## Locating the biaxial strain in the (010) plane at which Nb6C5 (C2/m) attains a given mean nearest-neighbour distance

Using VASP with PBEsol, we determine the biaxial strain in the (010) plane at which the mean nearest-neighbour distance of Nb6C5 (C2/m) comes to 2.141 Å, allowing a tolerance of 0.001 Å. Runs are limited to 0, +1.5, +3 and +4.5 %, and no intermediate settings are available.

The initial calculation at 0 % yields 2.134 Å. So far the value is too low. It is known that stretching a crystal usually moves its atoms apart. The search therefore moves to +1.5 %, which gives 2.137 Å. From the last two runs, a linear estimate puts the target at roughly +3.5 %. The run at +3 %, the nearest available setting, gives 2.141 Å. This lies within the tolerance, and the search is complete after three runs in total.